Searching sheets that contain selenium for a given electron affinity

Question: which of 8 sheets that contain selenium has an electron affinity of 4.610 eV, within 0.050 eV? We calculate the electron affinity with PBEsol+D3(BJ) in GPAW, one candidate at a time. The crystal structures were relaxed beforehand with PBEsol, a different method from the one used here. Here is the band gap of each candidate, known from earlier calculations:

| candidate | band gap (eV) |
|---|---|
| Ga2TeSe | 1.62 |
| GaSe | 2.13 |
| BiSb3Se6 | 0.57 |
| Sb4Se5S | 0.97 |
| Sb2Se3 | 0.86 |
| Na2SnH6Se6 | 1.95 |
| BiSb3TeSe5 | 0.58 |
| Al2TeSe | 1.80 |

For sheets that contain selenium, earlier results point one way: a larger band gap mostly comes with a smaller electron affinity. The choice of candidate follows this.

1. We start with Al2TeSe, which gives 3.776 eV.
2. The result is below the target, so we move to a smaller band gap. Sb2Se3 has 0.86 eV and gives 4.642 eV.

That settles it. This crystal is the one looked for.